Target: a density of 6.069 g/cm³ for YSc2InN4 (P4/mmm), within 0.010 g/cm³. Setting varied: biaxial strain in the (001) plane. Method: LDA in VASP. Only the settings -1, 0, +1 and +2 % can be used here, so any value in between has to be judged from these runs.

Run 1 is at 0 % and yields 5.985 g/cm³. At this point the result is too low. It is known that stretching a crystal usually lowers its density. Following that, the next run uses -1 %, and the value there is 6.069 g/cm³. This is acceptably close to the target of 6.069 g/cm³, so the search is complete.